### Tuning the mean nearest-neighbour distance of BaTiO3 (P4mm) by varying the strain along [110] under uniaxial stress

The aim was a mean nearest-neighbour distance of 2.1036 Å for BaTiO3 (P4mm), within 0.0020 Å, by varying the strain along [110] under uniaxial stress. Calculations used PBEsol in VASP. Only -2.4, -1.2, 0, +1.2 and +2.4 % are available as settings for the runs.

The first run, at 0 %, gives 2.0890 Å.

It is known that stretching a crystal usually moves its atoms apart. The result so far was too low, so the next setting was +2.4 %. This gave 2.1026 Å. The target was 2.1036 Å, and this result is within the tolerance. The search ended after two runs.